# Biaxial strain in the (0001) plane required for a target band gap in Al2SbAs (R3m)

The aim was a band gap of 0.477 eV for Al2SbAs (R3m), with a tolerance of 0.006 eV, reached by varying the biaxial strain in the (0001) plane. All runs were done in GPAW at the LDA level. Runs were available for -1.5, -0.75, 0, +0.75 and +1.5 %, and only for these.

The search began at +0.75 %, which gave 0.391 eV.

A second run was made at 0 %, because the value was too low and one run did not show the direction. This run gave 0.429 eV.

The straight line through the last two points crossed the target at about -0.95 %. At -0.75 %, the nearest setting, the result was 0.464 eV.

The last step went the right way but not far enough, so -1.5 %, further on, was run next. It gave 0.494 eV.

For the target of 0.477 eV, the search stopped at the neighbouring settings -1.5 % and -0.75 %, whose results lay on opposite sides of it and outside the tolerance. Of these, -0.75 % came closer, with 0.464 eV. A straight-line estimate between the two gave about -1.07 %.